### The biaxial strain in the (001) plane at which TiAl6W (P4/mmm) reaches a desired density

We look for the biaxial strain in the (001) plane that brings the density of TiAl6W (P4/mmm) to 5.498 g/cm³, within 0.010 g/cm³, using PBE calculations in VASP. Only the settings -2.4, -1.6, -0.8 and 0 % are available for calculation.

The search opens at 0 % with a result of 5.294 g/cm³.

The current value is too low. It is known that stretching a crystal usually lowers its density, so the search shifts to −1.6 % and finds 5.432 g/cm³.

A linear estimate places the target around −2.37 %. We take the nearest setting, −2.4 %, and obtain 5.503 g/cm³.

That is within the tolerance, so the search stops here.